For SnO2 (rutile), the aim was to find the biaxial strain in the (001) plane at which the volume per atom reaches 12.70 Å³, to within 0.01 Å³. The calculations were made with PBE in VASP 6.6.1. The calculations can only be carried out at 0, +0.5, +1 and +1.5 %, so the answer is limited to these settings.

I began at +1.5 %, which gave 12.88 Å³. With the result too high, I relied on the fact that stretching a crystal usually gives it more volume. That points towards +0.5 %, which gave 12.70 Å³. As this is within the tolerance, no further runs were needed. The search took two runs in total.